We want the share of Si replaced by C at which the formation energy of SiO2 (P3_121) comes to -1.5107 eV/atom, give or take 0.1000 eV/atom, and we are finding it with PBEsol in ABINIT 10.8.3. We can carry out the calculations at 0, 33.3, 66.7 and 100 %, and at no other settings.

We started at 33.3 % and got -2.2080 eV/atom. Since the value is too low and one run can't show the direction, we checked 100 % as well, which gives -0.8646 eV/atom.

Following a straight line through the last two runs, the target should be near 68 %. At 66.7 %, the nearest setting available, we get -1.5595 eV/atom. This meets the target of -1.5107 eV/atom within the tolerance, and the search is finished.